Al2O3 (R-3c): the pressure that gives a chosen lattice parameter a

For Al2O3 (R-3c), the pressure is sought at which the lattice parameter a equals 4.699 Å to within 0.002 Å. The runs use rigid-ion Morse in LAMMPS. Calculations can be done at 0, 2, 4 and 6 GPa and at no other setting.

Starting at 0 GPa, the result is 4.711 Å.

It is known that pressure usually shortens the lattice parameters. With the current value too high, the search continues at 2 GPa, which yields 4.700 Å.

This agrees with 4.699 Å to within the tolerance, and the search is complete.